## Searching crystals of space group I4/mmm for a target mean nearest-neighbour distance

Which of 13 crystals of space group I4/mmm has a mean nearest-neighbour distance of 2.4707 Å, within 0.0300 Å? Candidates were calculated one after another with PBEsol in VASP. For every candidate, the mean atomic mass is available beforehand, as listed below.

| candidate | mean atomic mass (u) |
|---|---|
| SrLi2Nb2S7 | 42.6 |
| NbGe2 | 79.4 |
| BaS2 | 67.2 |
| YPd2B2C | 55.9 |
| ZrPt8 | 183.5 |
| Zr2Hf3O10 | 58.5 |
| Zr4As4C | 75.2 |
| Pr2MnN2Cl2 | 62.2 |
| Sr2Ti2Bi2OF2 | 82.5 |
| Li2PtH4 | 30.4 |
| YNi2GeB2 | 50.1 |
| In2Se | 102.9 |
| ZrV2Co2 | 62.2 |

Guided by earlier results for crystals of space group I4/mmm, candidates were chosen on the basis that a higher mean atomic mass mostly goes with a larger mean nearest-neighbour distance among them.

With ZrV2Co2 as the first candidate, the mean nearest-neighbour distance is 2.4006 Å. The result falls short of the target. Moving to a higher mean atomic mass, we calculated BaS2 (67.2 u) and obtained 2.4649 Å. No other candidates were needed, because this crystal meets the target of 2.4707 Å within the tolerance.